The task here is to find the strain along [0001] under uniaxial stress that brings the mean nearest-neighbour distance of HfTiCN (R3m) to 2.2137 Å, with a tolerance of 0.0007 Å. The answer comes from calculations with MACE-MPA-0 using MACE. Calculations are available only at the following settings: 0, +1.2, +2.4 and +3.6 %.

The search begins at 0 %, where the result is 2.2000 Å. The value so far is too low. Since stretching a crystal usually moves its atoms apart, the next setting should lie on the side this indicates, so we try +1.2 %. It gives 2.2045 Å.

A linear estimate from the last two runs puts the target at about +3.7 %. The nearest setting we can use is +3.6 %, and it gives 2.2140 Å. That is close enough to 2.2137 Å, and the search stops after three runs.